# Strain along [001] under uniaxial stress needed to reach a target uniaxial stress in RbKNb2O6 (P4/mmm)

Using r2SCAN in the unnamed plane-wave code, we determine at which strain along [001] under uniaxial stress the uniaxial stress of RbKNb2O6 (P4/mmm) comes to 5.5 GPa, within 0.6 GPa. Calculations are available only at the following settings: -1.6, -0.8, +0.8 and +1.6 %.

Run one is made at -0.8 %. It gives -3.2 GPa. Because more stretching needs more tensile stress, a result that is too low tells us which side to search on. The next run uses +1.6 % and gives 5.7 GPa.

This meets the target within the tolerance, and the search stops after two runs. If one interpolates between the calculated points, 5.5 GPa itself would be reached near +1.546 %.